### Finding the biaxial strain in the (100) plane that gives LaMnSi2 (Cmcm) the wanted density

The task here is to find the biaxial strain in the (100) plane at which LaMnSi2 (Cmcm) has a density of 5.37 g/cm³, allowing 0.01 g/cm³ either way. The calculations use PBE in VASP. The settings at which I am able to carry out runs are 0, +1.2, +2.4 and +3.6 %.

At 0 % the calculation gives 5.59 g/cm³. My result is too high at this point. Since stretching a crystal usually lowers its density, the next setting should be +1.2 %. It gives 5.52 g/cm³.

Fitting a straight line through the two latest runs, I estimate +3.8 %. At +3.6 %, the closest setting available, the value is 5.37 g/cm³. This is within the tolerance, so the search ends here.

I collect every run described above in the following table, in the order in which they were made.

```
strain (%),density (g/cm³)
0,5.59
1.2,5.52
3.6,5.37
```